### Search over biaxial strain in the (001) plane for a target strain normal to the plane of Ni8Si7Ge (Cm)

The question is which biaxial strain in the (001) plane brings the strain normal to the plane of Ni8Si7Ge (Cm) to -0.7 % within 0.2 %. It is answered by runs with r2SCAN in the unnamed code. The available settings are limited to -1.6, -0.8, +0.8 and +1.6 %.

The first run is at -0.8 % and gives 0.7 %. So far the value is too high. It is known that a crystal that is stretched in a plane usually gets thinner across it. This points to +1.6 % as the next setting. The result is -1.8 %.

Joined by a straight line, the last two runs reach the target at about +0.54 %. So the next run is at +0.8 %, the nearest setting available. It gives -0.8 %. This is within the tolerance of the target. The search ends with three runs in total.

The following table gives all runs in sequence.

| strain (%) | normal strain (%) |
|---|---|
| -0.8 | 0.7 |
| 1.6 | -1.8 |
| 0.8 | -0.8 |